Matching a wanted maximum gap near the Fermi level among arsenic-doped crystals

Among 9 arsenic-doped crystals, we seek one whose maximum gap near the Fermi level is 0.831 eV, within 0.050 eV. Calculations with PBEsol in the unnamed plane-wave code check the candidates one at a time. Earlier calculations give the distance to the site's neighbours of each candidate. The table lists them.

| candidate | crystal structure | defect | mean distance to neighbours (Å) |
|---|---|---|---|
| Mg2ZnCd2S5 | Imm2 | As-doped, cell of 30 atoms | 2.5778 |
| Sb4SeS5 | P2_1/m | As-doped, cell of 40 atoms | 2.6970 |
| ZnAlNO | Pca2_1 | As-doped, cell of 32 atoms | 2.2969 |
| CdCu2SiTe4 | I-42m | As-doped, cell of 32 atoms | 2.4063 |
| MgSiO3 | Pnma | As-doped, cell of 40 atoms | 2.2973 |
| Ba5Ta4O15 | P-3m1 | As-doped, cell of 24 atoms | 2.5119 |
| CsAgC2 | P4_2/mmc | As-doped, cell of 32 atoms | 1.7342 |
| AlGa3InBP6 | P1 | As-doped, cell of 48 atoms | 2.4364 |
| AgGaS2 | I-42d | As-doped, cell of 32 atoms | 2.4646 |

Earlier results give a useful hint, at least for arsenic-doped crystals. The distances to the site's neighbours and maximum gaps near the Fermi level mostly move in opposite directions. So a candidate with a larger distance to the site's neighbours likely has a smaller maximum gap near the Fermi level.

As-doped MgSiO3 comes first. It gives 1.778 eV. Too high. As-doped Sb4SeS5 has a larger distance to the site's neighbours, namely 2.6970 Å, so it comes next. It gives 0.803 eV. The result is within the tolerance of the target value. This crystal is the answer.